Progress report: biaxial strain in the (001) plane and the in-plane stress of Si2GeO6 (C222)

My target is an in-plane stress of -1.08 GPa for Si2GeO6 (C222), with a tolerance of 0.20 GPa. I vary the biaxial strain in the (001) plane and calculate each setting with PBE in VASP. I can only run calculations at the following settings: -2, -1, +1 and +2 %.

I started at -2 %, which gives -2.36 GPa.

The value so far was too low. Since more stretching needs more tensile stress, I moved to +1 %, on the side this points to, and obtained 1.17 GPa.

The linear estimate from the last two runs is about -0.9 %. At -1 %, the nearest setting I can use, the result is -1.17 GPa.

This result lies within the tolerance, and I ended the search at this point.

I have collected every run mentioned above in the following table, in the order in which I made them.

```
strain (%)  in-plane stress (GPa)
-2                          -2.36
1                            1.17
-1                          -1.17
```